Identifying, among crystals that contain lead, a crystal of given elastic constant C12

This search looks for a crystal with an elastic constant C12 of 89 GPa, within 3 GPa, among 10 crystals that contain lead. Each candidate is calculated separately with MACE-MPA-0 as implemented in MACE 0.3.16.

The candidates and their formation energy, known from earlier calculations, are as follows.

\begin{tabular}{lr}
\hline
candidate & formation energy (eV/atom) \\
\hline
Si5PbC6 (P3m1) & 0.10 \\
Mg5PbSe6 (P3m1) & -1.11 \\
ZrNbPb2O6 (P4mm) & -2.34 \\
CaNb2PbO6 (P4/mmm) & -2.46 \\
Ge3SnPb2 (I-4m2) & 0.18 \\
SiPb3 (R3m) & 0.39 \\
Sr2Hf3PbO9 (P4/mmm) & -3.25 \\
GePb6C5 (P31m) & 1.26 \\
ZnCuPb2O6 (R3) & -1.01 \\
MnCo3Si3Pb (R3) & -0.11 \\
\hline
\end{tabular}

The selection relies on a trend seen in earlier results for crystals that contain lead: a higher formation energy mostly accompanies a lower elastic constant C12.

For the first candidate, ZrNbPb2O6, the elastic constant C12 comes out as 75 GPa. Since the value falls short of the target, the search moves to a lower formation energy and takes Sr2Hf3PbO9 (−3.25 eV/atom). Its result is 88 GPa. The target of 89 GPa is met by Sr2Hf3PbO9, which gives 88 GPa.